The task is to find, among 8 crystals of space group P2/m, one with a formation energy of -1.503 eV/atom within 0.060 eV/atom. The formation energy is calculated with PET-MAD-S 1.6 in UPET 0.3.1, candidate by candidate. For guidance, the table gives the mean atomic mass of every candidate, already known.

| candidate | mean atomic mass (u) |
|---|---|
| CaZn2AsP | 55.35 |
| TaNbMo2 | 116.44 |
| YSc4GaN6 | 35.21 |
| WMo3N4 | 65.96 |
| Y2ScGaN4 | 43.56 |
| AlSbP2Br2 | 61.75 |
| VW2MoSi8 | 61.60 |
| Ta5Nb | 166.28 |

For crystals of space group P2/m, earlier results link a higher mean atomic mass mostly to a higher formation energy. The next candidate is chosen accordingly. Starting with TaNbMo2, we obtain a formation energy of -0.067 eV/atom. The result is above the target, so the next candidate has a lower mean atomic mass. YSc4GaN6, at 35.21 u, gives -1.784 eV/atom. The last two results, joined by a straight line, point to a mean atomic mass near 48.50 u. Among those left, Y2ScGaN4 at 43.56 u is closest, and it gives -1.510 eV/atom. The target of -1.503 eV/atom is met, and the search ends with this crystal.